The task is to find the biaxial strain in the (001) plane at which In2Ag (I4/mcm) has an in-plane stress of -0.706 GPa, to within 0.100 GPa. I use PBEsol in VASP for the runs. In this workflow I am limited to the settings -1, -0.5, +0.5 and +1 %.

The first run, at +0.5 %, gives 0.617 GPa. The value so far is too high. Since more stretching needs more tensile stress, I moved to -1 %, which gave -1.404 GPa. Drawing a straight line through the last two points, I expect the target at about -0.48 %. The run at -0.5 %, the nearest setting, gives -0.680 GPa. With that, the target is met and no further runs are needed.